# Control of strain normal to the plane in Pd (hcp) by biaxial strain in the (10-10) plane

Using rev-vdW-DF2 in CP2K 2026.2, runs at several settings of the biaxial strain in the (10-10) plane are made until the strain normal to the plane of Pd (hcp) lies within 0.200 % of -1.198 %. The available settings are limited to -2, -1, +1 and +2 %.

A first calculation at -2 % gives 2.626 %. It is known that a crystal that is stretched in a plane usually gets thinner across it. With the value so far too high, the search moves to -1 %, which yields 1.231 %. The last two runs, joined by a straight line, point to about +0.7 %. At +1 %, the nearest available setting, the result is -1.075 %. With this result inside the tolerance, the search is complete after three runs.